Among 14 crystals of three elements, one with a band gap of 1.11 eV, within 0.10 eV, was sought by calculating candidates in sequence with VASP 6.6.1 and HSEsol. All structures had first been relaxed using r2SCAN. The search draws on the known mean atomic mass of each candidate, given in this table.

| candidate | structure | mean atomic mass (u) |
|---|---|---|
| SiGe5Sn2 | P3m1 | 78.6 |
| In2PN | P3m1 | 68.7 |
| CdPb2Te3 | P-3m1 | 151.6 |
| MgSnO2 | P4_2mc | 43.8 |
| SiGe5Sb8 | Pm | 97.5 |
| Sn2TeSe | P4/mmm | 111.0 |
| BaCu2Se2 | I4/mmm | 84.5 |
| VSn3O8 | Immm | 44.6 |
| Al2TeS | P4/mmm | 53.4 |
| Cd5Se2S3 | R3m | 81.6 |
| LaNbO4 | C2/c | 49.3 |
| Sr2CrN3 | P-1 | 44.9 |
| CaSnO3 | cubic perovskite | 41.4 |
| Hf2N2O | P2_1/m | 80.2 |

In earlier results for crystals of three elements, those with a higher mean atomic mass mostly had a smaller band gap. I relied on this when choosing the next candidate.

I began with Cd5Se2S3, which gave 1.49 eV. The value was too high. BaCu2Se2 has a higher mean atomic mass (84.5 u) and gave 1.18 eV. That places the crystal within the tolerance, and the search among the candidates ended there.